The aim is to find the biaxial strain in the (0001) plane at which FePt (R-3m) has a volume per atom of 13.21 Å³, within 0.02 Å³. The runs use MEAM in LAMMPS. Runs can be made at -3, -2, -1 and 0 % only.

The first run is made at -2 %. The result is 13.32 Å³.

So far the value was too high. The search moved to -3 % because stretching a crystal usually gives it more volume. This run gave 13.20 Å³.

This is within the tolerance, and the search ended.

Interpolation between the runs gives exactly 13.21 Å³ at about -2.92 %.